The task is to find the biaxial strain in its plane at which GaIn5Se6 (single layer) has a mean nearest-neighbour distance of 2.6045 Å, within 0.0010 Å. The runs use PBEsol in VASP. The calculations can be done at -1.5, -0.75, 0, +0.75 and +1.5 % and at no other setting.

The search begins at +0.75 %, with a result of 2.5981 Å.

Because stretching a crystal usually moves its atoms apart and the current value is too low, the next setting to try is +1.5 %. This yields 2.6050 Å.

At +1.5 % the value is 2.6050 Å. The target is met after two runs.